Screening crystals that contain arsenic for a crystal with a given band gap

We search among 14 crystals that contain arsenic for a crystal with a band gap of 0.431 eV, within 0.050 eV. We calculate the band gap for one candidate at a time with PBEsol+D3(BJ) in GPAW. A preceding relaxation with PBEsol provides the crystal structures used here.

The table below lists the mean atomic mass, which we know in advance for all candidates.

| candidate | structure | mean atomic mass (u) |
|---|---|---|
| Al2GaSb2As | Imm2 | 73.7 |
| Al2InSb2As | P3m1 | 81.2 |
| AlGaInSbAs2 | C2 | 80.5 |
| GaInSbAs | P3m1 | 95.3 |
| Al2In2SbAs3 | C2 | 78.8 |
| Ga2In4Sb3As3 | Cm | 99.1 |
| Al3GaAsP3 | Cm | 39.8 |
| Al2SbAs | R3m | 62.7 |
| AlInAsP | Pmm2 | 61.9 |
| AlGaIn2SbAs3 | Cm | 84.1 |
| Cd2AsCl | R3m | 83.8 |
| Bi3As5 | R3m | 125.2 |
| Al3InAs4 | Cm | 61.9 |
| GaIn2As2N | Cm | 77.2 |

The choice of candidates follows a trend seen in earlier results for crystals that contain arsenic. In these, a higher mean atomic mass usually comes with a smaller band gap. The search begins with Al3GaAsP3, which yields 1.321 eV. Since the result is too high, the next candidate has a higher mean atomic mass. GaIn2As2N (77.2 u) gives 0.000 eV. A straight line through the last two results puts the target at a mean atomic mass of about 65.0 u. Of the remaining candidates, Al2SbAs comes closest (62.7 u) and gives 0.426 eV. This crystal is therefore the one we look for, and the search ends.